Searching crystals of space group Imm2 for a target formation energy

The aim is to find, among 11 crystals of space group Imm2, a crystal whose formation energy is -1.91 eV/atom within 0.07 eV/atom. Each candidate is calculated in turn with PBE+D3(BJ) in SIESTA.

The table lists the volume per atom for each candidate, taken from earlier calculations.

```json
[
  {"candidate": "Mg2SiH2O5", "volume per atom (Å³)": 11.6},
  {"candidate": "Mg7Se6S", "volume per atom (Å³)": 25.9},
  {"candidate": "Al2Ga2InSb5", "volume per atom (Å³)": 30.5},
  {"candidate": "Na2Bi2SO3", "volume per atom (Å³)": 20.1},
  {"candidate": "Hg7Se6S", "volume per atom (Å³)": 29.2},
  {"candidate": "MgZnCd2Se4", "volume per atom (Å³)": 27.0},
  {"candidate": "Mg4H5F3", "volume per atom (Å³)": 10.5},
  {"candidate": "Zn7Se6S", "volume per atom (Å³)": 22.7},
  {"candidate": "AlGa2In2Sb5", "volume per atom (Å³)": 31.7},
  {"candidate": "Mg2GeH2O5", "volume per atom (Å³)": 12.5},
  {"candidate": "Mg6SiGeSn", "volume per atom (Å³)": 22.5}
]
```

Earlier results for crystals of space group Imm2 show that those with a larger volume per atom mostly have a higher formation energy, and this guides the choice.

Calculated first, MgZnCd2Se4 gives a formation energy of -0.72 eV/atom.

Too high, so the search moves to a smaller volume per atom. Mg2GeH2O5, at 12.5 Å³, gives -1.87 eV/atom.

It is therefore the crystal that was sought, and no further candidates need checking.